# Matching a target band gap within a set of crystals that contain gallium

Among 12 crystals that contain gallium, one with a band gap of 1.136 eV, within 0.090 eV, is to be found. Candidates are calculated one at a time with LDA in GPAW.

Values of mean nearest-neighbour distance from earlier calculations are given for each candidate in the table below.

```
candidate          mean nearest-neighbour distance (Å)
GaAl3N4 (P-43m)                                   1.89
Ga2SeS (P3m1)                                     2.39
LiGaSe2 (I-42d)                                   2.42
GaTlAsP (R3m)                                     2.43
GaFe (CsCl type)                                  2.46
GaInS3 (P6_3/mmc)                                 2.43
Ga2SbP (P-4m2)                                    2.45
Al2GaSb2P (Imm2)                                  2.45
Al3GaAs2P2 (Pm)                                   2.37
VGaNi2 (Heusler)                                  2.46
Al3Ga2As2P3 (Cm)                                  2.37
Mg2GaAuS4 (I-42m)                                 2.34
```

Previous results for crystals that contain gallium indicate that a larger mean nearest-neighbour distance mostly comes with a smaller band gap. Candidates were chosen with this in mind.

The first candidate is VGaNi2, with a band gap of 0.000 eV. To bring the result up, Al3GaAs2P2 is calculated next, with a smaller mean nearest-neighbour distance of 2.37 Å. It gives 1.399 eV. A straight line through the last two results puts the target at a mean nearest-neighbour distance of about 2.39 Å. Of those left, Ga2SeS comes nearest (2.39 Å) and gives 1.096 eV. This crystal is the one sought, and the search ends.